This search aims to identify, among 12 crystals of space group Cm, one whose formation energy equals −1.41 eV/atom within 0.05 eV/atom. The formation energy of each candidate is computed individually with PET-OMat-S+D3(BJ) in UPET. Earlier calculations provide the volume per atom for every candidate. These values are given in the following table.

```json
[
  {"candidate": "ZrHfSe3S", "volume per atom (Å³)": 23.739},
  {"candidate": "AlGa3Te2Se2", "volume per atom (Å³)": 27.113},
  {"candidate": "Cd5PbTeS5", "volume per atom (Å³)": 27.498},
  {"candidate": "Sb2Te2Se", "volume per atom (Å³)": 30.038},
  {"candidate": "Bi3SbTe5Se", "volume per atom (Å³)": 32.436},
  {"candidate": "AlGa2Sb3", "volume per atom (Å³)": 28.922},
  {"candidate": "AlGa4As5", "volume per atom (Å³)": 22.917},
  {"candidate": "AlGa4N5", "volume per atom (Å³)": 11.287},
  {"candidate": "Ga4BiSb3", "volume per atom (Å³)": 29.635},
  {"candidate": "Zr2HfSe2S4", "volume per atom (Å³)": 22.661},
  {"candidate": "Ga2TeSe", "volume per atom (Å³)": 27.303},
  {"candidate": "AlGa4P5", "volume per atom (Å³)": 20.190}
]
```

For crystals of space group Cm, the formation energy is mostly higher where the volume per atom is larger, according to earlier results. This relation informs the selection. The search starts with Zr2HfSe2S4, for which the calculation gives −1.57 eV/atom. To bring the result up, a candidate with a larger volume per atom is needed. The next calculation is for ZrHfSe3S, with a volume per atom of 23.739 Å³, and gives −1.43 eV/atom. This lies within the tolerance, and the crystal is accordingly the one being looked for.